Our goal was a volume per atom of 20.231 Å³, within 0.080 Å³, for MoS2 (P6_3/mmc). The question was which share of Mo replaced by Nb gave this, and we found out by calculation with rVV10 in the unnamed code. We could only run calculations at 0, 25, 50, 75 and 100 %, so we limited the search to these settings.

We began with a run at 75 %, which gave 19.766 Å³. Too low. One run did not tell us the direction, so we made a second one at 50 % and got 19.308 Å³. The value moved in the wrong direction, so the next run was on the other side, at 100 %. It gave 20.199 Å³. The value lay within the tolerance, and the search was complete after three runs.